## The formation energy as a search criterion across crystals of space group I4/mmm that contain germanium

The goal is a formation energy of −0.724 eV/atom, within 0.050 eV/atom. We test 11 crystals of space group I4/mmm that contain germanium one by one, using PBEsol in the unnamed plane-wave code. The volume per atom of the candidates, from earlier calculations, is listed below.

\begin{tabular}{lr}
\hline
candidate & volume per atom (Å³) \\
\hline
WGe2 & 14.912 \\
ThGeS & 21.660 \\
TiMoGe & 15.698 \\
VGe2 & 14.271 \\
ThPt2Ge2 & 18.789 \\
Cs2GePbI2Br4 & 38.952 \\
NbGe3 & 16.788 \\
Ni3PtSi4Ge4 & 14.856 \\
BaAg2Ge2 & 22.116 \\
TiGe3 & 16.511 \\
W3Ge4 & 14.959 \\
\hline
\end{tabular}

For crystals of space group I4/mmm that contain germanium, volume per atom and formation energy mostly move in opposite directions in earlier results. A larger volume per atom therefore suggests a lower formation energy. For NbGe3, the first candidate, the formation energy is 0.057 eV/atom. Too high, so a crystal with a larger volume per atom is tried: BaAg2Ge2, at 22.116 Å³, which gives −0.383 eV/atom. This is too high, so a crystal with a larger volume per atom is next: Cs2GePbI2Br4, with 38.952 Å³. It gives −1.249 eV/atom. The search found no matching crystal. Judging by the results and the guiding rule, the wanted volume per atom lies between 22.116 Å³ and 38.952 Å³. The untried candidates all fall outside these limits. Of the computed crystals, BaAg2Ge2 came nearest, at −0.383 eV/atom.